Task: find the share of P replaced by As at which the volume per atom of NbP (I4_1md) reaches 17.44 Å³, within 0.09 Å³. We answer this with PBE calculations in VASP 6.6.1. Pick the setting from this list: 0, 25, 62.5, 87.5 and 100 %. Other values cannot be run.

The search starts at 0 %, with a result of 15.97 Å³. The result of the first run, at an end setting, is too low. This leaves settings on one side only. So 62.5 % is the next choice. It gives 17.05 Å³.

A straight line through the last two runs reaches the target at about 85 %. The nearest available setting is 87.5 %. It gives 17.49 Å³. The run at 87.5 % gives 17.49 Å³. This is within the tolerance, so the search ends after three runs.

All runs are collected in the following table, in the order in which they were made.

| share replaced (%) | volume per atom (Å³) |
|---|---|
| 0 | 15.97 |
| 62.5 | 17.05 |
| 87.5 | 17.49 |